Worked exercise: using PET-OMAD-S in UPET, determine the strain along [1-100] under uniaxial stress for which the transverse strain of SiO2 (P6_422) equals −0.5 % to within 0.1 %. Runs are available at -1.5, -0.75, +0.75 and +1.5 % only, so the answer must be sought among these settings.

We begin at +0.75 % and obtain −0.2 %.

It is known that a crystal that is stretched in one direction usually shrinks across it. With the present result too high, that points us towards +1.5 %, and the calculation there gives −0.5 %.

This is within the tolerance, so the search stops here.